This section asks which pressure gives CoWP (Pnma) a mean nearest-neighbour distance of 2.2230 Å, within 0.0009 Å. Each run is an LDA calculation in SIESTA. The choice is restricted to the settings 0, 3, 6 and 12 GPa, since runs are possible at these values only.

The first run, at 0 GPa, gives 2.2272 Å. So far the value is too high. Since pressure usually brings the atoms closer together, the next run moves to the side that this points to, with 6 GPa, and gives 2.2178 Å. A linear estimate from the last two results puts the target near 2.7 GPa. We therefore run at 3 GPa, the closest available setting, and obtain 2.2227 Å. This meets the tolerance, and the search ends here, having taken three runs in total.